### Finding the share of Br replaced by I that gives Cs2SnPbBr6 (P4/mmm) a chosen volume per atom

The volume per atom of Cs2SnPbBr6 (P4/mmm) is to be brought to 39.569 Å³, within 0.400 Å³, by choosing the share of Br replaced by I. PBEsol calculations in VASP 6.6.1 are used. Calculations are available only at 0, 16.7, 66.7, 83.3 and 100 %.

At 83.3 %, the first result is 46.203 Å³. This lies above the target. To find the direction, a run at 100 % follows. It yields 47.335 Å³. The value moved away from the target. So 66.7 %, in the other direction, is tried next. It gives 44.867 Å³. The direction was right, but the step was too short. A run at 0 % follows. The result is 39.309 Å³. This is within the tolerance, and the search ended.